For Si5GeSn2 (Cm), I want the strain along [100] under uniaxial stress that puts the transverse strain at -0.3 %, within 0.1 %. The runs use PBE in CP2K 2026.2. I could only run the calculations at -2, -1, +1 and +2 %.

My first run is at +2 % and yields -0.5 %. The last result was too low. Since a crystal that is stretched in one direction usually shrinks across it, the target lies toward -1 %, and that run gave 0.2 %. A linear estimate gives about +1.1 %. The nearest setting to that is +1 %, where the result is -0.2 %. It meets the target of -0.3 % within the tolerance, so I made no further runs.